We want the strain along [0001] under uniaxial stress that brings the mean nearest-neighbour distance of LiNbO2 (P6_3/mmc) to 2.0763 Å, give or take 0.0020 Å. Calculations with PBEsol, run in VASP, are used to find it. We can run at -3.6, -2.4, -1.2 and 0 % and at no other settings.

At -1.2 % the calculation returns 2.0985 Å. -3.6 % was chosen next because stretching a crystal usually moves its atoms apart and the last value was too high. It comes out at 2.0776 Å. Inside the tolerance, so no further runs are needed. Two runs in all.